# Finding a target substitution energy among point defects in crystals that contain aluminium

This page records a search among 12 point defects in crystals that contain aluminium for a substitution energy of 2.59 eV, within 0.30 eV. Each candidate is calculated in turn with r2SCAN in the unnamed plane-wave code. From earlier calculations, the following values of distance to the site's neighbours are available for the candidates:

```
candidate,crystal structure,defect,mean distance to neighbours (Å)
ZnAlNO,Pmc2_1,"As-doped, cell of 32 atoms",2.3129
AlAgTe2,I-42d,"Ge-doped, cell of 32 atoms",2.5057
Al3InN4,P3m1,"Ge-doped, cell of 32 atoms",1.9035
Al4NiPtIrRu,Pmmm,"Au-doped, cell of 32 atoms",2.8184
AlGa2InO6,R3,"Hg-doped, cell of 40 atoms",2.2298
Al3Ni2,P-3m1,"Hg-doped, cell of 30 atoms",2.7390
Al5FeCu4,P4/mmm,"Ni-doped, cell of 40 atoms",2.4642
AlN,wurtzite,"Cl-doped, cell of 72 atoms",2.3881
Sr3Al2O6,I4/mmm,"P-doped, cell of 44 atoms",2.2364
ScAlN2,C2/m,"S-doped, cell of 48 atoms",2.3638
Sr2NbAlO6,Fm-3m,"Zn-doped, cell of 40 atoms",1.9855
AlGaBAs3,P3m1,"Zn-doped, cell of 54 atoms",2.3845
```

Among point defects in crystals that contain aluminium, a larger distance to the site's neighbours has mostly been found together with a lower substitution energy in earlier results. The choice of the next candidate was guided by this.

The search is started with Cl-doped AlN. Its substitution energy is found to be 8.57 eV.

With the result above the target, Au-doped Al4NiPtIrRu is calculated next, as its distance to the site's neighbours of 2.8184 Å is larger. This yields 1.80 eV.

The linear estimate from the last two results is a distance to the site's neighbours of about 2.7682 Å. The remaining candidate nearest to that is Hg-doped Al3Ni2, at 2.7390 Å, and it gave 1.77 eV.

Against the rule of thumb, Hg-doped Al3Ni2 led further from the target, which shows that more than the distance to the site's neighbours matters. The search is continued nonetheless. With the result below the target, Ge-doped AlAgTe2 is calculated next, as its distance to the site's neighbours of 2.5057 Å is smaller. This yields 2.33 eV.

With this, the sought crystal is found, and no further candidates were calculated.